The share of Zr replaced by Nb is to be found at which ZrC (rock salt) has a density of states near the Fermi level of 0.332 states/eV per atom, within 0.010 states/eV per atom. Calculations are done with PBE in VASP. No settings other than 0, 33.3, 66.7 and 100 % are available for runs.

A first run at 0 % gives 0.164 states/eV per atom. An extreme setting was used first and produced a result below the target. Only one side of the range is left to search. 33.3 % gave 0.268 states/eV per atom. A straight line through the two latest results meets the target at about 54 %. The setting 66.7 % is taken as nearest and gives 0.327 states/eV per atom. This is close enough to the target. The search was completed in three runs.